The strain along [11-20] under uniaxial stress at which GeSn3Te4 (R3m) reaches a given volume per atom

This part of the data set asks at which strain along [11-20] under uniaxial stress the volume per atom of GeSn3Te4 (R3m) reaches 30.06 Å³, within 0.02 Å³. The answer comes from calculations with PBEsol in VASP 6.6.1. Calculations exist at -3.6, -2.4, -1.2 and 0 %. Settings in between were not run.

At -3.6 %, the first calculation gives 29.96 Å³.

The current value is too low, and stretching a crystal usually gives it more volume. The search therefore moves to -2.4 %, which gives 30.07 Å³. The result is within the tolerance, so the search stops here.